Of 9 crystals of space group P4mm, which reaches a density of states near the Fermi level of 0.322 states/eV per atom, within 0.020 states/eV per atom? Calculations with WC in GPAW 26.7.0 answer this, one candidate at a time. Structures were relaxed beforehand with r2SCAN. The mean atomic mass of each candidate is already known:

```
candidate   mean atomic mass (u)
TiCo3Ru3Mo                    78
Ca4InBi                       81
Hf3TiCN3                      80
TiNbCu2                       67
Ca4AlBi                       66
MgCdCu2O4                     41
Ca4SnBi                       81
Ba2VSbN4                      63
Ba2VBiN4                      74
```

For crystals of space group P4mm, earlier results link a higher mean atomic mass to a higher density of states near the Fermi level in most cases. The choice follows this rule.

Ba2VBiN4 is calculated first and gives 0.163 states/eV per atom. The result lies below the target, so Hf3TiCN3 is tried next, as its mean atomic mass is higher (80 u). It gives 0.319 states/eV per atom. The result is within the tolerance. This crystal is the one sought, found after two runs.